Finding the share of Ge replaced by Pb that gives GeSe (R-3m) a chosen lattice parameter a

Using rVV10 in VASP, we look for the share of Ge replaced by Pb that gives GeSe (R-3m) a lattice parameter a of 6.803 Å, within 0.040 Å. For this question the available settings are 0, 25, 50, 75 and 100 %, and the answer must be drawn from among them.

We begin at 50 % and obtain 7.036 Å. This is too high, and a single run does not tell us in which direction to move, so a second run is made at 100 %. It gives 7.370 Å. Drawing a straight line through the last two results, we expect the target at about 15 %. The closest setting we can use is 25 %. It gives 6.881 Å. This is closer, but not yet close enough. Going further in the same direction, to 0 %, we obtain 6.692 Å. Here the search finds no suitable setting. The target of 6.803 Å falls between the results for 0 % and 25 %, yet both miss it by more than the tolerance. The best available choice is 25 %, with 6.881 Å. Linear interpolation between the two results suggests the target would be met at about 15 %.